# Pressure needed for a target lattice parameter b in NaN3 (C2/m)

Target: a lattice parameter b of 3.446 Å for NaN3 (C2/m), within 0.010 Å. Setting varied: pressure. Method: rev-vdW-DF2 in CP2K. Values are available at 0, 1.5, 3, 4.5 and 6 GPa. Other settings have no entries.

First run: at 0 GPa, 3.663 Å. The last value was too high. It is known that pressure usually shortens the lattice parameters. The next run therefore uses 3 GPa, and the result is 3.536 Å. A linear estimate places the target at about 5.1 GPa. So the next run is at 4.5 GPa, which gives 3.488 Å. The last two runs give a linear estimate of about 5.8 GPa. The next run is at 6 GPa, the nearest available setting. It gives 3.445 Å. This is close enough to 3.446 Å. The search is complete.